The aim was to find the strain along [1-100] under uniaxial stress at which the mean nearest-neighbour distance of Hf6CN5 (P-3m1) reached 2.2383 Å, within 0.0005 Å. Calculations with PBEsol in VASP were used to answer this. Calculations could be carried out only at -1, -0.5, 0, +0.5 and +1 %.

The search began at -0.5 %, which gave 2.2430 Å.
The current value was too high, and stretching a crystal usually moves its atoms apart. Accordingly, -1 % was chosen as the next setting. Its run gave 2.2386 Å.
This met the tolerance, and no further runs were needed. In total, two runs were made.